# Tuning the lattice parameter c of Si2N2O (Cmc2_1) by pressure

The task is to locate the pressure for which the lattice parameter c of Si2N2O (Cmc2_1) equals 4.85 Å, with a tolerance of 0.01 Å. All runs use PET-OMat-S in UPET. Runs can be carried out at 0, 1.5, 3 and 6 GPa, and at no other settings.

Starting at 0 GPa, the calculation returns 4.89 Å.

Given that pressure usually shortens the lattice parameters, and that the present value is too high, the setting 1.5 GPa follows. Its result is 4.87 Å.

According to a linear estimate from the last two runs, the target lies at about 3.0 GPa. A run at the nearest available setting, 3 GPa, gives 4.85 Å.

In total three runs were needed, as this result falls within the tolerance.

In order of execution, the runs are summarized in the table below.

| pressure (GPa) | c (Å) |
|---|---|
| 0 | 4.89 |
| 1.5 | 4.87 |
| 3 | 4.85 |